Finding the strain along [0001] under uniaxial stress that gives AlGaIn2Sn8P4 (P-6m2) a chosen uniaxial stress

This section determines the strain along [0001] under uniaxial stress that brings the uniaxial stress of AlGaIn2Sn8P4 (P-6m2) to 0.37 GPa within 0.04 GPa. The calculations use PET-OMAD-S in UPET 0.3.1. Our calculations admit no settings other than -1.5, -0.75, +0.75 and +1.5 %.

At +0.75 %, the starting point, the calculation yields 0.17 GPa. The value so far is too low. Since more stretching needs more tensile stress, the next run moves to +1.5 %, which gives 0.39 GPa. With this value inside the tolerance, the search stops. It takes two runs in all. To reach exactly 0.37 GPa, interpolation between the runs suggests about +1.432 %.